Search over biaxial strain in the (10-10) plane for a target strain normal to the plane of Lu3CuTe2S3 (P-62m)

I wanted to find the biaxial strain in the (10-10) plane at which the strain normal to the plane of Lu3CuTe2S3 (P-62m) reaches -3.05 %, within 0.40 %, using PBE calculations in GPAW. My runs are restricted to a fixed set of settings, namely -3, -1.5, +1.5 and +3 %.

Starting point: +1.5 %, result -1.86 %. The last value was too high. Because a crystal that is stretched in a plane usually gets thinner across it, I chose +3 % for the next run, and it gave -3.77 %. I found no setting that gives -3.05 % within the tolerance. The settings +1.5 % and +3 % are adjacent, and their results lie on either side of the target without reaching it. Of the two, +3 % comes closest with -3.77 %. Interpolating linearly, the target would be reached at about +2.4 %.